# Search among crystals of space group P4mm for a target elastic constant C11

This search determines which of 15 crystals of space group P4mm reaches an elastic constant C11 of 234.19 GPa within 7.00 GPa. The elastic constant C11 is obtained with SevenNet-l3i5 in SevenNet 0.13.0, for one candidate per run. The volume per atom of each candidate, known from earlier calculations, is listed below.

\begin{tabular}{lr}
\hline
candidate & volume per atom (Å³) \\
\hline
MnFeCo3Ni3 & 10.933 \\
Al3NiPtIr & 13.637 \\
LaCeTa2Se2 & 26.099 \\
MnAlCoNi & 11.658 \\
Sr2Li2SeSF2 & 18.713 \\
Sr2Cu2SeSF2 & 17.911 \\
TiAlPtRu & 14.881 \\
CaTaNO2 & 13.548 \\
TiAlPtW & 15.434 \\
ScHf3Al12 & 17.305 \\
Fe3NiPtIr & 13.262 \\
CdFeIrPb & 17.870 \\
Al3CoNiPt & 12.857 \\
Mg2ZnCdO4 & 11.052 \\
LaCeTa2Te2 & 29.616 \\
\hline
\end{tabular}

Selection rule, valid for crystals of space group P4mm: a larger volume per atom mostly indicates a lower elastic constant C11, according to earlier results.

Starting with LaCeTa2Se2, the calculation yields an elastic constant C11 of 97.25 GPa. Below target. Selecting a smaller volume per atom: TiAlPtRu, volume per atom 14.881 Å³, result 266.56 GPa. A straight line through the last two results puts the target at a volume per atom of about 17.026 Å³. Of the remaining candidates, ScHf3Al12 (17.305 Å³) comes nearest. It gives 141.56 GPa. The two most recent results, on a straight line, reach the target at a volume per atom of approximately 15.509 Å³. Calculated next: TiAlPtW (15.434 Å³), with 233.22 GPa. The result agrees with the target of 234.19 GPa within the tolerance. This crystal is therefore the one sought, found after four runs.